### Matching a required electron affinity among films that contain nitrogen

Goal: an electron affinity of 4.5 eV, within 0.1 eV, among 12 films that contain nitrogen. Candidates are run singly with PBEsol in GPAW with local orbitals. For each candidate, the band gap is available from earlier calculations. The values are as follows.

| candidate | crystal structure | film | band gap (eV) |
|---|---|---|---|
| TiSiN2O(010) | Cc | 11.6 Å | 1.8 |
| NbNO(010) | P2_1/c | 5.0 Å | 1.0 |
| InN(11-20) | wurtzite | 5.3 Å | 0.4 |
| Al2B3AsN6(11-20) | – | 8 Å, As at the surface | 2.5 |
| Si2CN4(010) | P2_1/m | 6.9 Å | 0.8 |
| GeSnN2(010) | Ima2 | 7.7 Å | 1.2 |
| Al3InN4(010) | Cm | 4.8 Å | 1.1 |
| AlBN2(11-20) | – | 8 Å, Al at the surface | 2.3 |
| In2PN(11-20) | P3m1 | 5.7 Å | 0.6 |
| Al2B3SbN6(11-20) | – | 8 Å, Sb at the surface | 2.5 |
| ScAl2B3N6(11-20) | – | 8 Å, Sc at the surface | 2.0 |
| ScAlN2(010) | Pmmn | 6.5 Å | 1.1 |

For films that contain nitrogen, earlier results link a larger band gap to a smaller electron affinity in most cases. This trend guides which candidate comes next.

Candidate one, Al2B3AsN6(11-20), yields 3.3 eV. The result is below target. Next is TiSiN2O(010), with a smaller band gap of 1.8 eV, giving 3.4 eV. NbNO(010) follows, chosen for its smaller band gap of 1.0 eV. Result: 2.4 eV. The result for NbNO(010) moved away from the target, against the rule of thumb. Band gap is not the only factor. To raise the value, InN(11-20) (band gap 0.4 eV, so smaller) is tried: 4.9 eV. From a straight line through the last two points, the target lies at a band gap of roughly 0.5 eV. In2PN(11-20), with 0.6 eV, comes closest and gives 4.6 eV. With this result inside the tolerance, this crystal is the answer. The search ends.